Selecting among crystals that contain nitrogen by Fermi velocity

A Fermi velocity of 3.8 ×10⁵ m/s, to within 0.2 ×10⁵ m/s, is sought among 11 crystals that contain nitrogen. Each candidate in turn is calculated with RPBE in Quantum ESPRESSO 7.5. Each structure had first been relaxed with PBE. The mean atomic mass of each candidate is already known and is listed below.

```
candidate  structure  mean atomic mass (u)
HfN        rock salt                 96.25
VWCN             R3m                 65.20
TiNbCN           R3m                 41.70
In2SbN         P-4m2                 91.35
HfVCN         P4/mmm                 63.86
VN          wurtzite                 32.47
Mn2NCl          P3m1                 39.83
HfTiCN           R3m                 63.09
VN           WC type                 32.47
VN         NiAs type                 32.47
Zr2NCl         P-6m2                 57.98
```

In earlier results for crystals that contain nitrogen, a higher Fermi velocity was mostly found where the mean atomic mass was higher. This relation, limited to crystals that contain nitrogen, is used to select candidates. The search starts with Mn2NCl, which gives 1.8 ×10⁵ m/s. Since the result falls short of the target, Zr2NCl is chosen next for its higher mean atomic mass of 57.98 u. Its value is 3.9 ×10⁵ m/s. The crystal sought has therefore been found, after two runs.